Target for Ba2MgWO6 (Fm-3m): a lattice thermal conductivity at 300 K of 8.7 W/(m K), within 0.2 W/(m K). I change the pressure and calculate each setting with PET-OMat-S in UPET. For this, I am restricted to runs at 0, 2.5, 5 and 10 GPa.

The first run, at 0 GPa, gives 6.2 W/(m K). My starting point was already at the end of the range, and the result there was too low. That leaves only one direction to go, so the next run was 5 GPa, which gave 8.6 W/(m K). Close enough to 8.7 W/(m K). Search done.